**Adjusting the pressure to reach a wanted mean nearest-neighbour distance in GeO2 (rutile)**

The mean nearest-neighbour distance of GeO2 (rutile) depends on the pressure. We look for the pressure at which it equals 1.8767 Å, within 0.0006 Å. All runs use r2SCAN+rVV10 in VASP. The calculations are limited to the settings 0, 2, 4 and 8 GPa.

The first run is at 0 GPa. It gives 1.8797 Å. We have a value that is too high. It is known that pressure usually brings the atoms closer together. That points the search toward 4 GPa. With 4 GPa we obtain 1.8738 Å.

The linear estimate is 2.0 GPa. Of the available settings, 2 GPa is nearest. It yields 1.8769 Å. This is within the tolerance. The search ends here.